## Finding a target bulk modulus among crystals of three elements

Which of 15 crystals of three elements has a bulk modulus of 54.39 GPa, within 8.00 GPa? The bulk modulus is calculated for one candidate at a time with PET-OMat-S in UPET 0.3.1. From earlier calculations, the volume per atom values are as follows.

```
candidate  structure  volume per atom (Å³)
Al3In3Ni2       P2/m                  18.1
TaRu2W          Pmmm                  15.5
W3Mo2N5         Amm2                  10.3
W5Si9Sn         Fmm2                  14.3
PtIrSi2       Pmc2_1                  14.9
TaNbMo2         C2/m                  16.9
GePb3C2         P3m1                  23.5
Si12Sn3C        P3m1                  21.1
Al2In3P5         R3m                  24.1
Al2CoCu7          Pm                  12.3
Sc3CoCu2       P-3m1                  16.5
SiGeS4           I-4                  24.5
TiNbN           P3m1                  13.2
NbWMo2       Heusler                  16.4
LaPd2Si         R-3m                  20.4
```

Trend from earlier results, limited to crystals of three elements: larger volume per atom, mostly lower bulk modulus. Candidates are picked accordingly. Starting with Si12Sn3C gives a bulk modulus of 78.32 GPa. This is too high, so the next candidate has a larger volume per atom: GePb3C2, with 23.5 Å³. It gives 53.16 GPa. The target value 54.39 GPa is met by this crystal, and the search stops.